We want the density of GaSb (wurtzite) to equal 5.40 g/cm³, within 0.01 g/cm³. The setting we vary is the strain along [11-20] under uniaxial stress. Each run is a PBE+D3 calculation in CP2K 2026.2. Keep in mind that only a few settings are available. They are -1.2, 0, +1.2 and +2.4 %.

We begin at +2.4 %. The first run gives 5.30 g/cm³. The current value is too low. Here the physics helps, since stretching a crystal usually lowers its density. The next setting is therefore 0 %. It gives 5.37 g/cm³.

A linear estimate from the last two runs points to about −1.0 %. We cannot use that exact value. The closest setting is −1.2 %, and it gives 5.40 g/cm³. The result is close enough to the target of 5.40 g/cm³. We can stop the search now.